## Finding the biaxial strain in the (0001) plane at which Co2Ni2Cu (R-3m) reaches a target maximum atomic spin moment

At which biaxial strain in the (0001) plane does the maximum atomic spin moment of Co2Ni2Cu (R-3m) reach 1.530 μB, within 0.005 μB? Calculations with PBEsol in VASP are used to find it. The available settings are -3, -1.5, 0, +1.5 and +3 %, and runs at any other setting are not possible.

The first run, at 0 %, gives 1.575 μB. This is above the target. One run does not show which way to go, so a second run is made at -1.5 %. It gives 1.548 μB.

The last two results, joined by a straight line, reach the target at about -2.5 %. At -3 %, the nearest available setting, the result is 1.530 μB. This is within the tolerance, and the search ends after three runs.